This search covers 14 crystals that contain silicon. The target is a density of 3.2 g/cm³, within 0.2 g/cm³, calculated with SOGGA in VASP for one candidate at a time. The mean atomic mass is already known for each candidate and is listed below.

```
candidate   structure  mean atomic mass (u)
Cu2HgSiTe4     Pmn2_1                 108.3
WSi3O8           Immm                  33.0
CuSi2P3          Imm2                  35.4
ZrSi             Cmcm                  59.7
AlSiP3           Pnma                  29.6
WSiO4          I4_1md                  46.0
Hf3SiO8          Immm                  57.6
Zr2SiGeO8       I-4m2                  34.3
NiSi             Pnma                  43.4
SiC               R3m                  20.0
SrGaSiH          P3m1                  46.6
HfSiO4         I4_1md                  45.1
CoSi             Pnma                  43.5
Hf3Si2         P4/mbm                 118.3
```

The choice is guided by earlier results for crystals that contain silicon: in these, a higher mean atomic mass mostly accompanies a higher density.

First, WSi3O8 is calculated, giving 6.3 g/cm³.

The value lies above the target. The next candidate has a lower mean atomic mass: SiC, at 20.0 u, which gives 3.2 g/cm³.

The crystal therefore meets the requirement, and the search stops after two runs.